The task was to determine the biaxial strain in the (0001) plane that brings the minimum direct gap of WMoSe4 (P-6m2) to 1.284 eV within 0.020 eV. I used GLLB-SC in GPAW for this. All structures had first been relaxed with r2SCAN+D3(BJ), and the calculations were made on those. Runs are possible only at the following settings: -1, 0, +1 and +2 %.

The calculation at 0 %, the first of the series, gave 1.621 eV. This value is too high. As one run does not show which way to go, I tried +1 % next, which gave 1.443 eV. The last two runs, joined by a straight line, suggest about +1.9 %. At +2 %, the nearest setting available, the result was 1.290 eV. As this is within the tolerance, no further runs were needed. The search took three runs in total.